Among 11 crystals that contain titanium, I looked for one with a density of states near the Fermi level of 0.62 states/eV per atom to within 0.03 states/eV per atom, running r2SCAN in the unnamed code on one candidate after the other.

Here is the volume per atom of each candidate, taken from earlier calculations:

| candidate | structure | volume per atom (Å³) |
|---|---|---|
| Ti2CuAuSi4 | P-4m2 | 14.44 |
| TiMoN2 | Pnnm | 9.80 |
| LuTi2BiO6 | P4/mmm | 11.89 |
| TiTaNb2C4 | P2/m | 10.95 |
| Ti3Al2Mo3 | R32 | 15.69 |
| TiAl2W5 | P-4m2 | 15.41 |
| TiTa2C3 | P-3m1 | 10.81 |
| TiRuGe | P-62m | 14.93 |
| Ti5Nb | P-62m | 17.51 |
| TiRuWC | P6_3mc | 12.65 |
| Zr2HfTiN4 | P4/mmm | 11.40 |

Earlier results for crystals that contain titanium show that those with a larger volume per atom mostly have a higher density of states near the Fermi level. That guides the choice of the next candidate.

1. For TiMoN2, the first candidate, the result is 0.40 states/eV per atom.
2. The result is below the target, so I moved to a crystal with a larger volume per atom, namely LuTi2BiO6 at 11.89 Å³. It gives 0.62 states/eV per atom.

This is close enough to 0.62 states/eV per atom, and the search ends here after two runs.